Sought: the pressure at which NiPt3Si3Ge (Pm) has a density of 11.35 g/cm³, within 0.05 g/cm³. Calculations with PBE in CP2K. The available settings are limited to 0, 4, 8 and 16 GPa.

At 0 GPa the value is 11.07 g/cm³.

The value so far is too low. Since pressure raises the density, the next setting is 8 GPa, which gives 11.57 g/cm³.

By a straight line through the last two runs, the target lies at about 4.5 GPa. Run at 4 GPa, the nearest available: 11.33 g/cm³.

The search is complete after three runs, as this result lies within tolerance.